Calculations with PBE in GPAW 26.7.0 serve to establish the strain along [11-20] under uniaxial stress at which SiGe (wurtzite) attains a density of 3.86 g/cm³, within 0.01 g/cm³. The available runs are restricted to the settings -4.5, -3, -1.5 and 0 %.

The initial run is made at 0 % and gives 3.79 g/cm³. As the current value is too low and stretching a crystal usually lowers its density, the search moves to −1.5 %. The result there is 3.83 g/cm³.

The last two results, joined by a straight line, reach the target at roughly −2.6 %. At −3 %, the nearest available setting, the result is 3.86 g/cm³. The value is within the tolerance of the target, so the search stops here, after three runs in total.